I wanted to find which of 12 crystals that contain molybdenum has a shear modulus of 191 GPa, within 6 GPa, calculating the shear modulus for one candidate at a time with PET-OMat-S in UPET.

Earlier calculations provide the volume per atom for all candidates. I list them here.

| candidate | volume per atom (Å³) |
|---|---|
| TaNb2WMo (Amm2) | 17.252 |
| Ga7Mo (Fm-3m) | 16.438 |
| AlMo3 (Immm) | 15.541 |
| AlMoN2 (P3m1) | 11.314 |
| Cr2WMoN4 (P3m1) | 9.295 |
| Ti2PtMo (Heusler) | 15.544 |
| V2Mo2Si7Ge (Cm) | 13.468 |
| TiAl4Mo (Amm2) | 15.534 |
| NbCrMo (Imma) | 15.653 |
| TiCrMo2B4 (Amm2) | 9.893 |
| RuMoTe2Se2 (P2/m) | 21.764 |
| ZrHfMoN3 (P3m1) | 11.317 |

Earlier results for crystals that contain molybdenum link the two properties: a larger volume per atom mostly means a lower shear modulus. I pick the candidate accordingly. Starting candidate: TaNb2WMo, result 57 GPa. Since the value falls short of the target, I took Cr2WMoN4, whose volume per atom is smaller at 9.295 Å³. The result was 188 GPa. The calculation for Cr2WMoN4 gave 188 GPa, which meets the target of 191 GPa. The search took two runs.